At which biaxial strain in the (100) plane does the strain normal to the plane of Mg2SiSnN4 (I-4) come to −3.8 %, within 0.4 %? We answer this with MACE-MPA-0+D3(BJ) calculations in MACE 0.3.16. The available settings are limited to -3, -1.5, +1.5 and +3 %.

Starting at −3 % gives 3.3 %. The value so far is too high. Since a crystal that is stretched in a plane usually gets thinner across it, the next run used +1.5 %, which gave −1.9 %. A straight line through the last two results meets the target at about +3.1 %, so we run at the nearest available setting, +3 %, and get −3.9 %. The result meets the target of −3.8 % within tolerance, and the search is complete.